# The pressure at which SrTiNbSnO6 (F-43m) reaches a target mean nearest-neighbour distance

The aim is to find the pressure that gives SrTiNbSnO6 (F-43m) a mean nearest-neighbour distance of 2.1306 Å, to within 0.0020 Å. We run calculations with PBE in Quantum ESPRESSO 7.5 to find it. The runs are limited to 0, 2.5, 5 and 7.5 GPa.

The first result, at 0 GPa, is 2.1616 Å. It is known that pressure usually brings the atoms closer together. The current value is too high, so the next setting was 5 GPa. This run gave 2.1402 Å.

Fitting a straight line to the last two runs, we expect the target at about 7.2 GPa. We run at 7.5 GPa, as close as we can get. The result is 2.1305 Å. That is close enough to the target of 2.1306 Å. The search stops here.